Share of C replaced by P needed for a target lattice parameter c in ZrTiC2 (R-3m)

Target: lattice parameter c of ZrTiC2 (R-3m) at 15.7721 Å ± 0.0400 Å. Variable: share of C replaced by P. Method PBE, program VASP. Runs are available only at 0, 7.14, 12.5 and 25 %.

At 0 %: 15.6387 Å. Result of the first run is below the target. That run already sat at the limit of the range, so the search can only move one way. 12.5 % gives 15.8921 Å. Estimate by straight line: 6.6 %. Next run at 7.14 %: 15.7815 Å. The result is close enough to 15.7721 Å. Search ends.